Task: find the strain along [111] under uniaxial stress at which the mean nearest-neighbour distance of Hf4BC3 (Pm-3m) reached 2.349 Å, within 0.001 Å. Calculations were run with r2SCAN in VASP. Runs were possible only at 0, +0.8, +1.6 and +2.4 %.

First run at 0 %: 2.338 Å. So far the result was too low. It is known that stretching a crystal usually moves its atoms apart. On that basis +1.6 % was chosen next. It gave 2.345 Å. A linear estimate placed the target at about +2.51 %. The run was made at +2.4 % instead, as the nearest possible setting, and gave 2.349 Å. This result was close enough to the target of 2.349 Å, within the tolerance, and the search was finished.